The question is which of 13 crystals that contain yttrium has a bulk modulus of 125.6 GPa, within 6.0 GPa. I calculated the bulk modulus with PBEsol in VASP 6.6.1, one candidate at a time.

Here is the mean nearest-neighbour distance for each candidate, taken from earlier calculations:

```json
[
  {"candidate": "YAl2GaN4", "structure": "Cm", "mean nearest-neighbour distance (Å)": 1.939},
  {"candidate": "Y2Ni3S2", "structure": "R-3m", "mean nearest-neighbour distance (Å)": 2.347},
  {"candidate": "Y2AlInN4", "structure": "P3m1", "mean nearest-neighbour distance (Å)": 2.084},
  {"candidate": "Y3ScS4", "structure": "Pm-3m", "mean nearest-neighbour distance (Å)": 2.698},
  {"candidate": "YTaO4", "structure": "Cmmm", "mean nearest-neighbour distance (Å)": 2.022},
  {"candidate": "LaY", "structure": "P4/mmm", "mean nearest-neighbour distance (Å)": 3.563},
  {"candidate": "YN", "structure": "rock salt", "mean nearest-neighbour distance (Å)": 2.428},
  {"candidate": "YSc4N5", "structure": "C2/m", "mean nearest-neighbour distance (Å)": 2.221},
  {"candidate": "CaY2Te3Se", "structure": "Pm", "mean nearest-neighbour distance (Å)": 2.953},
  {"candidate": "Y2GaN3", "structure": "I4/mmm", "mean nearest-neighbour distance (Å)": 2.183},
  {"candidate": "YBiO3", "structure": "P3m1", "mean nearest-neighbour distance (Å)": 2.307},
  {"candidate": "Y3CdN", "structure": "Pm-3m", "mean nearest-neighbour distance (Å)": 2.581},
  {"candidate": "YScPt2Sb2", "structure": "P-4m2", "mean nearest-neighbour distance (Å)": 2.767}
]
```

Among crystals that contain yttrium, the earlier data show mean nearest-neighbour distance and bulk modulus mostly moving in opposite directions: a larger mean nearest-neighbour distance usually means a lower bulk modulus. The choice of candidates follows that. The first candidate is YTaO4, and its bulk modulus comes out at 186.1 GPa. Too high. Moving to a larger mean nearest-neighbour distance, the next candidate is Y3CdN (2.581 Å), which gives 88.2 GPa. A straight-line fit to the last two points suggests a mean nearest-neighbour distance of about 2.367 Å. That makes Y2Ni3S2 (2.347 Å) the best remaining pick, and it comes out at 92.9 GPa. That's too low, so next is a crystal with a smaller mean nearest-neighbour distance: Y2AlInN4, at 2.084 Å. It gives 129.3 GPa. This crystal fits 125.6 GPa, which means the search is over after four runs.